At which thickness of a film with (110) faces does the mean nearest-neighbour distance of ZnO (zinc blende) reach 1.935 Å, within 0.002 Å? Calculations with MACE-MPA-0 in MACE are used to find out. The available settings are limited to 4.8, 6.4, 8.1 and 9.7 Å.

At 8.1 Å, the first result is 1.952 Å. Since the result is above the target and one run cannot show the way, the next run is at 4.8 Å. It comes out at 1.923 Å. The results at 4.8 Å and 8.1 Å bracket the target. A run at 6.4 Å, between them, gives 1.936 Å. This result is within tolerance, and the search is done.